A crystal with a chosen longitudinal speed of sound among crystals with the cubic perovskite structure that contain fluorine

We search 9 crystals with the cubic perovskite structure that contain fluorine for a longitudinal speed of sound of 4.27 km/s, within 0.07 km/s, calculating one candidate at a time with PBE in GPAW. The candidates and their known mean atomic masses are as follows.

| candidate | mean atomic mass (u) |
|---|---|
| CsSrF3 | 56 |
| RbVF3 | 39 |
| RbHgF3 | 69 |
| KCdF3 | 42 |
| RbNiF3 | 40 |
| CsPbF3 | 79 |
| RbCdF3 | 51 |
| RbMnF3 | 39 |
| KMnF3 | 30 |

Within crystals with the cubic perovskite structure that contain fluorine, earlier results link a higher mean atomic mass to a lower longitudinal speed of sound in most cases. This points the search to the next candidate. Starting with CsPbF3, we obtain a longitudinal speed of sound of 3.27 km/s. To raise the result, we choose RbCdF3, whose mean atomic mass of 51 u is lower. The calculation gives 4.24 km/s. With a value this close to the target of 4.27 km/s, this crystal is the answer, found after two runs.